This entry searches 10 crystals of space group Cmmm for a band gap of 2.41 eV, within 0.07 eV. Each candidate is calculated in turn with PBE in Quantum ESPRESSO.

Earlier calculations provide these values of the formation energy:

```
candidate   formation energy (eV/atom)
MgMnF4                           -2.94
Al3Cu                            -0.06
YScInN3                          -1.05
CuBiF4                           -1.80
Sc2InBN4                         -0.43
NbIrW2O8                         -1.78
Sc3AlN4                          -1.68
NbV                               0.07
Sc2Al3BiO9                       -2.54
Sc3GaN4                          -1.41
```

Earlier results for crystals of space group Cmmm show that a higher formation energy mostly goes with a smaller band gap. This guides the choice of candidates.

Starting with Sc3AlN4 gives 0.32 eV. Below the target. The search turns to Sc2Al3BiO9, whose formation energy is -2.54 eV/atom, a lower value. Its result is 1.87 eV. A linear estimate from the last two results gives a formation energy of about -2.84 eV/atom. The closest remaining candidate is MgMnF4, at -2.94 eV/atom. The result is 2.39 eV. This crystal is the match. The search took three runs.